Finding the crystal among crystals that contain cadmium with the wanted Debye temperature

We have 11 crystals that contain cadmium and want one whose Debye temperature is 211.1 K, give or take 8.0 K. The Debye temperature is calculated with PET-MAD-S 1.6 in UPET 0.3.1, one candidate at a time. Each candidate's mean atomic mass is known in advance, and the list is below.

\begin{tabular}{lr}
\hline
candidate & mean atomic mass (u) \\
\hline
ZnCdTeSe (P3m1) & 96.1 \\
LaCd (CsCl type) & 125.7 \\
CaCdF4 (Pmmn) & 38.1 \\
Sc3CdC (Pm-3m) & 51.9 \\
Zn3CdSeS3 (Pm) & 60.5 \\
MgZnCd2TeS3 (Pm) & 67.3 \\
Cd2HgS3 (P3m1) & 86.9 \\
Zn2Cd3Se2S3 (Cm) & 72.2 \\
Cd4Te2SeS (P3m1) & 102.0 \\
ZnCdSn2As4 (I-4) & 89.4 \\
MgCdGe2P4 (I-4) & 50.7 \\
\hline
\end{tabular}

We lean on earlier results for crystals that contain cadmium, in which a higher mean atomic mass mostly goes together with a lower Debye temperature.

Our first calculation, for MgCdGe2P4, gives 350.7 K. That is too high, so we moved to a crystal with a higher mean atomic mass: Cd2HgS3, at 86.9 u. It gives 176.2 K. From the last two points, a straight line suggests a mean atomic mass of about 79.7 u. We picked Zn2Cd3Se2S3, the closest remaining candidate at 72.2 u, and got 239.0 K. The search ends here without a match. Going by the results so far and the rule that guided the search, the crystal we want should have a mean atomic mass between 72.2 u and 86.9 u, but none of the untried candidates falls in that range. The closest result came from Zn2Cd3Se2S3, at 239.0 K.